Among 11 crystals that contain aluminium, the aim is to find a crystal with a band gap of 0.357 eV, within 0.070 eV. The calculations use LDA in VASP 6.6.1 and treat one candidate at a time. The calculations start from structures that had been relaxed beforehand with PBE.

The mean atomic mass of each candidate is already known and is listed below.

```
candidate,structure,mean atomic mass (u)
Al2GaInO6,P-6m2,33.5
AlGa5As6,R3,68.8
Ba2TaAlSe6,P4/mmm,95.6
LaAlAu3Si,P2/m,130.8
Y2Al3BN6,Cm,29.5
YAl2P,P6_222,43.5
VAlCd4O8,P2/m,46.8
Sc2AlN3,Immm,26.5
Al4As3P,Pmm2,45.5
Al3NiPt,P3m1,66.9
AlCuAg4,Pm,87.0
```

Since earlier results for crystals that contain aluminium show that those with a higher mean atomic mass mostly have a smaller band gap, the mean atomic mass of each candidate offered a guide to where its band gap would lie.

The search starts with Al3NiPt, which gives a band gap of 0.000 eV. With the value too low, a candidate with a lower mean atomic mass follows. VAlCd4O8, whose mean atomic mass is 46.8 u, gives 0.388 eV. This crystal is the one that was looked for, and the search ends after two runs.